**A search over biaxial strain in the (001) plane for a chosen density of TiGa3 (I4/mmm)**

To find the biaxial strain in the (001) plane at which TiGa3 (I4/mmm) had a density of 6.90 g/cm³, within 0.01 g/cm³, a series of PBEsol calculations was run in GPAW. Runs were possible at -0.5, 0, +0.5 and +1 % and at no intermediate or further settings.

A first run was made at 0 % and gave 6.95 g/cm³.

At this stage the result was too high. It is known that stretching a crystal usually lowers its density, so the search moved to +0.5 %. There the value was 6.90 g/cm³.

Since this fell within the tolerance, the search stopped after two runs.